The question is which thickness of a film with (10-10) faces brings the electron affinity of CdSe (wurtzite) to 3.462 eV, within 0.040 eV. It is answered by HSE06 calculations carried out with VASP 6.6.1. The crystal structures had been relaxed with PBEsol before these calculations. Runs are available at 3.7, 7.5, 11.2 and 14.9 Å and at no intermediate or further settings.

At 14.9 Å, the first calculation gives 4.261 eV. The first run used a setting at one end of the available range, and the result was too high. Only settings on one side are therefore left, and 7.5 Å was run next. It gave 3.987 eV. The change was in the right direction but too small. Going further, to 3.7 Å, gives 3.458 eV. This is within the tolerance, so the search ends after three runs.